### NaRhO2 (R-3m): choosing the biaxial strain in the (0001) plane to reach a target in-plane stress

This section describes a search: at which biaxial strain in the (0001) plane does the in-plane stress of NaRhO2 (R-3m) come to -4.181 GPa, within 0.800 GPa? The calculations were done with MACE-MPA-0+D3(BJ), using MACE. For this question the available settings are -3, -1.5, +1.5 and +3 %. Intermediate values cannot be run.

We start at +3 % and obtain 7.777 GPa. The result so far is too high, and more stretching needs more tensile stress. On that basis the search continues with +1.5 %, which returns 4.038 GPa.

Drawing a straight line through the last two results, we expect the target at about -1.8 %. The nearest setting we can use is -1.5 %, and it gives -4.202 GPa. This is within the tolerance, so the search ends here.